Problem: find a crystal among 9 crystals that contain cadmium with a Fermi velocity of 2.52 ×10⁵ m/s, within 0.20 ×10⁵ m/s. Method: calculate the Fermi velocity with LDA (VWN) in FLEUR, candidate by candidate. All crystal structures had first been relaxed with r2SCAN, and the calculations start from these. The following table gives the known mean atomic mass for each candidate.

```
candidate,structure,mean atomic mass (u)
Cd2SeS,R-3m,83.96
HgCdSe2,P4/mmm,117.74
SrCd,CsCl type,100.02
CdCoO2,P4/mmm,50.84
CdHgS2,P4/mmm,94.28
CdTe,rock salt,120.00
CdCo2Ge,Heusler,75.73
HgCdTe2,P4/mmm,142.05
Cd2NF,P-3m1,64.46
```

Earlier results for crystals that contain cadmium show that those with a higher mean atomic mass mostly have a higher Fermi velocity. This guides the choice. Our first choice is HgCdTe2, and its Fermi velocity is 6.55 ×10⁵ m/s. The value exceeds the target, which points to a crystal with a lower mean atomic mass. Cd2SeS has 83.96 u, and its calculation gives 3.62 ×10⁵ m/s. A straight line through the last two results puts the target at a mean atomic mass of about 62.15 u. Among the remaining candidates, Cd2NF comes nearest, with 64.46 u, and gives 2.08 ×10⁵ m/s. The linear estimate from the last two results is a mean atomic mass of about 70.03 u. Of the crystals left, CdCo2Ge, at 75.73 u, is nearest, and it gives 2.43 ×10⁵ m/s. This crystal meets the target of 2.52 ×10⁵ m/s within the tolerance, so it is the one we wanted.